The goal is a minimum direct gap of 4.624 eV, with a tolerance of 0.200 eV. We go through 10 crystals of space group C2/m that contain oxygen one at a time and calculate the minimum direct gap with HSE06 in the unnamed plane-wave code. All calculations use structures relaxed beforehand with PBEsol. The following table gives the mean atomic mass of the candidates, known before the search.

```
candidate   mean atomic mass (u)
Sc2Si2O7                    23.5
ScIn2Cu3O6                  46.8
ZrHfO4                      55.6
Na2Cu2TeO6                  36.1
Cs2NaCuO2                   64.1
Li3Ag5O4                    52.0
Cs2CuAgO2                   78.2
ZrGeO4                      38.0
Sr4TiSnO8                   46.1
Y2Si2O7                     31.5
```

Among crystals of space group C2/m that contain oxygen, a higher mean atomic mass mostly goes with a smaller minimum direct gap, according to earlier results. The search uses this to choose among the candidates.

First, we calculate Li3Ag5O4 and obtain 1.937 eV.

This is too low, so the next candidate has a lower mean atomic mass: Y2Si2O7, at 31.5 u. It gives 6.649 eV.

We next calculate ZrGeO4, whose mean atomic mass of 38.0 u lies nearest to the estimate of about 40.3 u from a straight line through the last two results. It gives 5.607 eV.

A straight line through the last two results puts the target at a mean atomic mass of about 44.1 u. Of the remaining candidates, Sr4TiSnO8 comes nearest (46.1 u) and gives 5.024 eV.

Too high, so we turn to ScIn2Cu3O6, whose mean atomic mass of 46.8 u is higher. It gives 2.424 eV.

The search ends here without a match. The results so far and the search rule place the wanted crystal at mean atomic mass between 46.1 u and 46.8 u, but none of the untried candidates falls in that range. The closest result is that of Sr4TiSnO8, at 5.024 eV.